Search over thickness of a film with (10-10) faces for a target ionisation energy of GaAs (wurtzite)

Which thickness of a film with (10-10) faces gives GaAs (wurtzite) an ionisation energy of 5.22 eV within 0.02 eV? Calculations with PBEsol in SIESTA answer this. Runs are restricted to 3.4, 6.9, 10.3 and 13.7 Å, with no intermediate settings possible.

The first run, at 6.9 Å, gives 4.94 eV. The result falls short of the target. A run at 3.4 Å shows which way to move, giving 5.22 eV. That matches the target of 5.22 eV within the tolerance, and the search stops here.